The biaxial strain in the (100) plane is sought at which Si3Ge (P-4m2) has a mean nearest-neighbour distance of 2.3771 Å, within 0.0020 Å, using calculations with PET-OMAD-S in UPET 0.3.1. No settings other than 0, +1.2, +2.4 and +3.6 % were accessible to the calculations.

The search starts at 0 %, which gives 2.3658 Å.

The value so far is too low. Since stretching a crystal usually moves its atoms apart, the next setting is +1.2 %, which gives 2.3761 Å. This falls within the tolerance, which concludes the search.